Using optB88-vdW in VASP, we calculate the band gap of 10 crystals that contain silicon one by one until one comes within 0.100 eV of 0.440 eV. All geometries were relaxed with LDA beforehand. The mean atomic mass is already known for every candidate, as listed below.

```
candidate            mean atomic mass (u)
Si11Ge (R3)                          31.8
Si3Ge2Sn2C3 (R3m)                    50.3
ScNbSiGeO8 (I-4m2)                   30.5
SiGe2C (R3m)                         46.3
SiPb2C (R3m)                        113.6
LaNbSiGeO8 (I-4m2)                   38.4
Si11Sn (R3)                          35.6
Mg8SiGe2Sn (I4/mmm)                  40.5
SiGe2SnPb8 (I4/mmm)                 162.5
HfSiSnC (P3m1)                       84.3
```

To choose among the candidates, we lean on earlier results for crystals that contain silicon. In those, a higher mean atomic mass mostly came with a smaller band gap. We start with SiGe2C, which gives 0.000 eV. That is too low. The next candidate, Si11Ge, has a lower mean atomic mass (31.8 u) and gives 0.469 eV. The result falls inside the tolerance, so this crystal is the one we were after.